**Finding the biaxial strain in the (010) plane that gives ScAl4InN6 (Cm) the desired in-plane stress**

The search described below seeks the biaxial strain in the (010) plane at which ScAl4InN6 (Cm) has an in-plane stress of −3.863 GPa, within 0.500 GPa, with every run done with PET-MAD-S 1.6 in UPET. Runs are available at -1.5, -0.75, +0.75 and +1.5 % and at no other settings, which means the setting in question can only be one of these.

The first run, at +1.5 %, gives 4.842 GPa. It is known that more stretching needs more tensile stress. With the current value too high, this pointed the search toward +0.75 %, and the run there gave 2.396 GPa. Drawing a straight line through the two most recent points puts the target at roughly −1.17 %, and the run at −1.5 %, the nearest available setting, yields −4.767 GPa. With the target enclosed by the runs at −1.5 % and +0.75 %, the calculation is repeated at −0.75 %, in between, yielding −2.411 GPa. Although −3.863 GPa falls between the results of the adjacent settings −1.5 % and −0.75 %, neither lies within the tolerance, so the search ends without a match. The best available setting is −1.5 %, giving −4.767 GPa, and interpolating linearly between the two results gives about −1.21 %.